At which strain along [0001] under uniaxial stress does the uniaxial stress of MgSiO3 (R3c) reach -5.41 GPa, give or take 1.00 GPa? Calculations with PBE in VASP 6.6.1 can answer that. Runs are possible at -3, -1.5, +1.5 and +3 %, and at no other settings.

The search opens at -3 %, with a result of -9.96 GPa. Physics gives a clear hint here, since more stretching needs more tensile stress. As the value so far is too low, the next step is -1.5 %, which yields -4.96 GPa. This is close enough to the target of -5.41 GPa, and the search stops. Interpolated between the runs, the precise point for -5.41 GPa lies near -1.64 %.